## Screening crystals of space group I4/mmm for a wanted elastic constant C11

Out of 12 crystals of space group I4/mmm, which one has an elastic constant C11 of 100.29 GPa, to within 10.00 GPa? I calculated the candidates one by one with PET-MAD-S 1.6 in UPET. The mean nearest-neighbour distance values below come from earlier calculations, one for each candidate.

```
candidate,mean nearest-neighbour distance (Å)
Ba2HfSe4,2.7811
Cu2AgPt,2.6522
Al3W2,2.6712
In,3.2993
LiHfGe,2.7025
Zr2HfCN2,2.2859
KLi2BN2,1.8557
BaGe2P2,2.7203
TiTa2N3,2.1137
InPb2,3.4010
Y2Sc2InN5,2.2532
ZnCd2Br4F2,2.3249
```

In crystals of space group I4/mmm, the mean nearest-neighbour distance and elastic constant C11 have tended to move in opposite directions in earlier results: a larger mean nearest-neighbour distance mostly means a lower elastic constant C11. That guides the search.

The first candidate is Y2Sc2InN5, with an elastic constant C11 of 340.74 GPa.

Since the result is too high, I moved to a crystal with a larger mean nearest-neighbour distance, namely Ba2HfSe4 (2.7811 Å), which gives 99.67 GPa.

That is within tolerance, so this crystal is the answer to the search.